Which of 13 crystals that contain fluorine has a band gap of 6.14 eV, within 0.20 eV? The band gap is calculated with PBEsol in FLEUR, one candidate at a time. A separate method, r2SCAN, was used to relax the structures first.

For every candidate, the mean atomic mass is already known:

| candidate | structure | mean atomic mass (u) |
|---|---|---|
| Cd2HF3 | Pn-3m | 47.1 |
| NaBiF4 | R-3m | 51.3 |
| BaCdPF | P4/nmm | 74.9 |
| Rb2KAlF6 | Fm-3m | 35.1 |
| BiCl2F | P4/mmm | 74.7 |
| Na3AlF6 | Fm-3m | 21.0 |
| HfZnF6 | R-3 | 44.7 |
| Sc2In2N3F3 | C2 | 41.9 |
| RbF | rock salt | 52.2 |
| CsCdF3 | cubic perovskite | 60.5 |
| BaCuF3 | cubic perovskite | 51.6 |
| Rb2SiF6 | Fm-3m | 34.8 |
| BiF3 | ReO3 type | 66.5 |

In earlier results for crystals that contain fluorine, those with a higher mean atomic mass mostly had a smaller band gap. This rule shapes which candidate comes next. The first calculation is for CsCdF3. It yields 3.19 eV. That is too low, so the next candidate should have a lower mean atomic mass. The choice is HfZnF6, whose mean atomic mass is 44.7 u. It gives 6.10 eV. This crystal matches 6.14 eV closely enough. The search is over.